Among 8 crystals with the rock-salt structure, the aim is to find one whose elastic constant C12 is 37.4 GPa, within 1.0 GPa. Each candidate is calculated in turn with MACE-MPA-0 using MACE. Earlier calculations provide the mean nearest-neighbour distance for all candidates, shown in the table.

| candidate | mean nearest-neighbour distance (Å) |
|---|---|
| CdSe | 2.8711 |
| LaAs | 3.1016 |
| NdTe | 3.1788 |
| LaSb | 3.2818 |
| LaP | 3.0287 |
| SnTe | 3.1985 |
| LaN | 2.6505 |
| LaBi | 3.3377 |

The choice is guided by a trend seen in earlier results for crystals with the rock-salt structure: those with a larger mean nearest-neighbour distance mostly show a lower elastic constant C12.

1. For the first candidate, LaSb, the result is 15.1 GPa.
2. That is too low, so a crystal with a smaller mean nearest-neighbour distance comes next: LaAs, whose mean nearest-neighbour distance is 3.1016 Å. It gives 20.3 GPa.
3. The result is below the target. The next candidate, CdSe, has a smaller mean nearest-neighbour distance of 2.8711 Å and gives 36.9 GPa.

This is the crystal the search was looking for, found after three runs.